## Target Fermi velocity in crystals that contain lanthanum

This search looks for a Fermi velocity of 4.608 ×10⁵ m/s, within 0.100 ×10⁵ m/s, among 10 crystals that contain lanthanum. Each candidate is calculated in turn, using PBE in Quantum ESPRESSO 7.5. The crystal structures were relaxed with PBEsol before these calculations.

Known mean atomic mass of each candidate:

```
candidate   structure  mean atomic mass (u)
SrLa          WC type                   113
LaGa2          P6/mmm                    93
LaCdCuAu        F-43m                   128
LaGe2          I4/mmm                    95
LaHfN2         P4/mmm                    86
LaCdCuPd        F-43m                   105
LaSi2          I4/mmm                    65
LaAu             Cmcm                   168
LaTl3      Cu3Au type                   188
LaC2           I4/mmm                    54
```

The choice follows a trend seen in earlier results for crystals that contain lanthanum. When the mean atomic mass is higher, the Fermi velocity is mostly lower.

1. The search begins with LaC2, which gives 7.174 ×10⁵ m/s.
2. Too high. We pick a candidate with a higher mean atomic mass, LaCdCuAu (128 u). The result is 4.583 ×10⁵ m/s.

This crystal is the match. The search took two runs.